The task is to pick, from 12 crystals that contain boron, a crystal with a formation energy of 0.49 eV/atom within 0.05 eV/atom. We calculate the formation energy with PBE+D3(BJ) in the unnamed plane-wave code, one candidate at a time.

The table below lists the mean nearest-neighbour distance of each candidate, taken from earlier calculations.

```
candidate  structure  mean nearest-neighbour distance (Å)
AlB3P2N2        Pmm2                                1.605
AlB5N6         P-6m2                                1.525
ScB5P6          Amm2                                1.900
AlB3As4         Imm2                                2.007
AlBPN          P-6m2                                1.823
BP          wurtzite                                1.947
B4SbN3          Pmm2                                1.490
AlBP2           Amm2                                1.988
AlB7N8         P-6m2                                1.506
ScB5N6          P3m1                                1.551
AlB3AsN3        Pmm2                                1.559
Al2B2P3N        Imm2                                1.853
```

Earlier results for crystals that contain boron show that those with a larger mean nearest-neighbour distance mostly have a higher formation energy. This guides the choice of the next candidate.

1. The first candidate is Al2B2P3N, and its formation energy comes out as −0.25 eV/atom.
2. Since the result is too low, we move to AlBP2, whose mean nearest-neighbour distance of 1.988 Å is larger. Its result is 0.22 eV/atom.
3. Being below the target, this points to a larger mean nearest-neighbour distance, so we try AlB3As4 at 2.007 Å. It yields 0.56 eV/atom.

A search of this kind can end without a result, and this one did. The rule that steered the search, together with the values already obtained, places the wanted mean nearest-neighbour distance between 1.988 Å and 2.007 Å. None of the remaining candidates lies in that interval, and the closest result, 0.56 eV/atom, belonged to AlB3As4.